# Films with (110) faces that contain oxygen: selection by ionisation energy

Which of 12 films with (110) faces that contain oxygen has an ionisation energy of 8.5 eV, within 0.2 eV? Candidates are calculated one by one with r2SCAN in GPAW 26.7.0. Earlier calculations supply band gap for all candidates, listed below.

| candidate | crystal structure | film | band gap (eV) |
|---|---|---|---|
| GeO2(110) | I-42d | 7.2 Å | 3.0 |
| HfSiO4(110) | I4_1/amd | 9.3 Å | 5.1 |
| V2Zn2O7(110) | C2/m | 5.0 Å | 2.8 |
| NaSbO2(110) | C2/c | 9.2 Å | 2.2 |
| SiGeO4(110) | I4_1md | 6.5 Å | 3.7 |
| Ge2N2O(110) | Cmc2_1 | 9.8 Å | 2.5 |
| LaSO(110) | Cmce | 13.4 Å | 2.1 |
| TiO2(110) | I4_1/amd | 4.0 Å | 2.3 |
| BaO2(110) | I4/mmm | 16.0 Å | 2.6 |
| Si2N2O(110) | Cmc2_1 | 9.4 Å | 4.3 |
| Ba2YTaO6(110) | Fm-3m | 6.0 Å | 2.6 |
| SiO2(110) | I-42d | 10.6 Å | 4.4 |

Earlier results for films with (110) faces that contain oxygen show that a larger band gap mostly comes with a higher ionisation energy. This guides the choice of candidate.

1. Starting with LaSO(110), the ionisation energy comes out as 3.7 eV.
2. The result is below target, so SiO2(110), with a larger band gap of 4.4 eV, is next. It gives 8.4 eV.

Match found after two runs: this is the crystal that was sought.